Search over strain along [001] under uniaxial stress for a target maximum zone-centre phonon frequency without LO shift of ScInN2 (P4/mmm)

At which strain along [001] under uniaxial stress does the maximum zone-centre phonon frequency without LO shift of ScInN2 (P4/mmm) come to 459.9 cm⁻¹, within 2.0 cm⁻¹? I used PBE+D3(BJ)-ATM calculations in the unnamed plane-wave code to find out. The answer has to come from runs at 0, +1, +2 and +3 %, as I cannot run at any other setting.

A first calculation at +1 % gives 491.5 cm⁻¹.

The value is too high. With a single run the direction is not yet clear, so I tried 0 % next, which gives 509.0 cm⁻¹.

A straight line through the last two runs reaches the target at about +2.8 %. The nearest setting available is +3 %, which gives 461.1 cm⁻¹.

The result meets the target of 459.9 cm⁻¹ within the tolerance, so the search ends after three runs.